To find which of 13 crystals that contain aluminium has a minimum direct gap of 0.7 eV within 0.1 eV, I calculated the candidates one by one using GPAW at the PBE level. The structures used here had previously been relaxed with rev-vdW-DF2.

The following table gives the known mean atomic mass for every candidate.

| candidate | structure | mean atomic mass (u) |
|---|---|---|
| AlP | P6_3/mmc | 28.98 |
| AlBN2 | P-62m | 16.45 |
| AlBN2 | P-3m1 | 16.45 |
| Al2PN | P-6m2 | 24.74 |
| AlBN2 | Pmma | 16.45 |
| AlB7N8 | Amm2 | 13.42 |
| Al3GaB2N6 | Cm | 21.36 |
| AlN | P6_3/mmc | 20.49 |
| AlB3P4 | Pmm2 | 22.91 |
| AlB3As4 | Pmm2 | 44.89 |
| InAlN2 | Pmma | 42.45 |
| AlBN2 | P-6m2 | 16.45 |
| YAl3B2N6 | Cm | 22.96 |

In earlier results for crystals that contain aluminium, those with a higher mean atomic mass mostly had a smaller minimum direct gap. I relied on this when choosing the next candidate.

A first calculation for AlB7N8 gave 3.1 eV. The value was too high. InAlN2 has a higher mean atomic mass (42.45 u) and gave 0.7 eV. Its value matches the target of 0.7 eV within the tolerance, so this is the crystal I was looking for.